Among 11 crystals that contain bismuth, the workflow seeks one with an effective electron mass within 0.02 mₑ of 0.55 mₑ, calculating the effective electron mass with r2SCAN+rVV10 in the unnamed plane-wave code for one candidate at a time. The band gap of every candidate is known from earlier calculations and is listed below.

```
candidate    structure  band gap (eV)
LiBiTeO6          Imma            0.8
Sr2Ca2BiSbO       I4mm            1.1
Ca2NbBiO6         Amm2            3.3
SnBiSbTe4          R3m            0.5
TaPb2BiO6         Pmm2            1.6
Li2NbBiO6           R3            2.1
LiBiBr2Cl2        Cmmm            3.0
NbPb2BiO6         Amm2            1.9
KHf2BiO6         I-42m            2.8
LaBiTe2O        P4/nmm            0.7
BiFeO3             R3c            1.9
```

For crystals that contain bismuth, the effective electron mass is mostly larger where the band gap is larger, according to earlier results. The next candidate is chosen on this basis.

1. The search starts with BiFeO3, whose effective electron mass comes out as 3.10 mₑ.
2. Too high. A candidate with a smaller band gap is next, LaBiTe2O (0.7 eV), which gives 0.14 mₑ.
3. A straight line through the last two results puts the target at a band gap of about 0.9 eV. Of the remaining candidates, LiBiTeO6 comes nearest (0.8 eV) and gives 0.37 mₑ.
4. To raise the result, Sr2Ca2BiSbO is tried, with a larger band gap of 1.1 eV. It gives 0.20 mₑ.
5. The result for Sr2Ca2BiSbO moved away from the target, against the rule of thumb, so band gap is not all that counts. The search continues. To raise the result, TaPb2BiO6 is tried, with a larger band gap of 1.6 eV. It gives 0.54 mₑ.

The crystal therefore meets the target 0.55 mₑ, which completes the search.